**Screening crystals that contain gallium for a target Young's modulus**

We search 13 crystals that contain gallium for one with a Young's modulus of 36.07 GPa to within 7.00 GPa, computing each candidate in turn with PBE in SIESTA 5.4.2.

Previous calculations provide the following values of formation energy for the candidates:

```
candidate	structure	formation energy (eV/atom)
GaSb	wurtzite	-0.16
Mg3GaP	Pm-3m	-0.02
GaIn2P3	Cc	-0.28
GaAlAs2	P3m1	-0.43
GaAlP2	P-4m2	-0.53
GaInSb2	R-3m	0.03
GaAuSe2	R3m	-0.18
Mg3GaN	Pm-3m	-0.45
GaP	wurtzite	-0.41
ScGaO3	R32	-2.75
GaAlAs2	P-4m2	-0.44
Na6ZnGa2	R-3m	-0.01
GaAlN2	P-4m2	-1.05
```

Prior data on crystals that contain gallium link a higher formation energy with a lower Young's modulus in most cases. This relation directs the search.

1. We start with GaAlAs2 (P3m1), which gives 98.71 GPa.
2. The result exceeds the target. We turn to GaInSb2, whose formation energy is higher at 0.03 eV/atom, and obtain 36.87 GPa.

This is the crystal sought, and the search ends after two runs.